Our goal was a lattice parameter b of 5.3332 Å, within 0.0030 Å, for ZrHfW2Mo2 (Imm2). The question was which pressure gave this, and we found out by calculation with PBEsol in VASP. We could only run calculations at 0, 3, 6 and 9 GPa, so we limited the search to these settings.

The first run, at 6 GPa, gave 5.3130 Å. We were too low at this stage. Since pressure usually shortens the lattice parameters, we moved to 0 GPa, on the side that should correct this. That run gave 5.3561 Å. From the last two points, a straight line gave about 3.2 GPa for the target. The nearest available setting was 3 GPa. It gave 5.3340 Å. That result fell within the tolerance of the target, and we ended the search after three runs.

To review the procedure, the table below shows every run in the order in which it was performed.

```
pressure (GPa)   b (Å)
6               5.3130
0               5.3561
3               5.3340
```